Our goal is to find, among 9 crystals that contain zinc, a crystal with a longitudinal speed of sound of 4.43 km/s, to within 0.07 km/s. The longitudinal speed of sound is calculated with WC in GPAW 26.7.0, one candidate at a time.

The table below gives the mean atomic mass of each candidate, which we know in advance.

| candidate | mean atomic mass (u) |
|---|---|
| NbZn3 (Cu3Au type) | 72 |
| ZnTe (wurtzite) | 96 |
| ZnTe (zinc blende) | 96 |
| LaZn (CsCl type) | 102 |
| ZrZn3 (Cu3Au type) | 72 |
| HfZn (CsCl type) | 122 |
| YZn (CsCl type) | 77 |
| ZnO (rock salt) | 41 |
| VZn3 (Cu3Au type) | 62 |

Among crystals that contain zinc, earlier results show that a higher mean atomic mass mostly comes with a lower longitudinal speed of sound. This guides which candidate we try next. We start with ZnO, and its longitudinal speed of sound comes out as 6.39 km/s. Too high. ZnTe (wurtzite), whose mean atomic mass is 96 u, is higher in mean atomic mass and gives 3.79 km/s. The linear estimate from the last two results is a mean atomic mass of about 82 u. We take YZn (77 u), the closest one left, and get 4.41 km/s. So this crystal is the one we wanted, and we are done.